### Tuning the lattice parameter c of Re (hcp) through the pressure

We want the lattice parameter c of Re (hcp) to equal 4.4408 Å, within 0.0010 Å. The setting we vary is the pressure. Each run is an EAM calculation in LAMMPS 22 Jul 2025. Only the following settings can be chosen for a run: 0, 2, 4, 6 and 8 GPa.

First we try 2 GPa. We obtain 4.4484 Å.

The current value is too high. Here the physics helps, since pressure usually shortens the lattice parameters. The next setting is therefore 4 GPa. It gives 4.4410 Å.

This value lies within the tolerance. The search ends after two runs.